**Picking from crystals that contain hafnium by density of states near the Fermi level**

Candidates are 8 crystals that contain hafnium. Want density of states near the Fermi level at 0.30 states/eV per atom, within 0.01 states/eV per atom. PBEsol in CP2K 2026.2, one at a time. Before these runs, all structures were relaxed with PBE+D3(BJ). Mean atomic mass is already known for every candidate. Listed below.

```
candidate    structure  mean atomic mass (u)
HfMoTeS3          P3m1                 83.04
HfVSe4            P2/m                 90.89
ZrHf2Te2Se4       C2/m                113.25
ZrHf2Te3Se3       P3m1                118.66
ZrHfTe2Se2          Pm                113.81
HfTaSe4           P2/m                112.55
HfVS4             P2/m                 59.61
HfPbPN             R3m                107.67
```

We pick using a trend seen before in crystals that contain hafnium. Those with a higher mean atomic mass mostly have a lower density of states near the Fermi level. The trend is not assumed beyond crystals that contain hafnium.

First candidate: HfMoTeS3. Density of states near the Fermi level: 0.58 states/eV per atom.

Too high. Next comes ZrHfTe2Se2, whose mean atomic mass is higher at 113.81 u. Its result is 0.23 states/eV per atom.

Linear estimate for mean atomic mass: 107.66 u. HfPbPN is closest among those left, with 107.67 u. Value 0.30 states/eV per atom.

That matches the target of 0.30 states/eV per atom. This is the crystal we looked for.